The question is which of 11 crystals that contain antimony has a density of 5.57 g/cm³, to within 0.10 g/cm³. The density is calculated for one candidate at a time with UPET 0.3.1 at the PET-MAD-S 1.6 level. The candidates, together with their mean atomic mass, already known, are set out below.

| candidate | mean atomic mass (u) |
|---|---|
| SnSb (rock salt) | 120 |
| Ga4Bi2SbP (I-42m) | 106 |
| PdSnSb2 (R3m) | 117 |
| In7Sb (P-6m2) | 116 |
| Rb2AgSbCl6 (Fm-3m) | 61 |
| InPb2SbO6 (P4/mmm) | 75 |
| AlIn2SbP2 (P3m1) | 73 |
| In8Sb3As5 (Pm) | 104 |
| NbSbSe4 (Cmmm) | 88 |
| GaSnSbS4 (I-4m2) | 63 |
| In5SbP4 (I-4m2) | 82 |

For crystals that contain antimony, previous results indicate that the density tends to be higher when the mean atomic mass is higher. This tendency informs which candidate is tried. Starting with PdSnSb2, one obtains a density of 6.39 g/cm³. This is too high, so a crystal with a lower mean atomic mass is taken next: Ga4Bi2SbP, whose mean atomic mass is 106 u. It gives 6.31 g/cm³. As the result exceeds the target, the next candidate should have a lower mean atomic mass. NbSbSe4, with 88 u, yields 5.47 g/cm³. This crystal therefore meets the requirement, and the search is complete.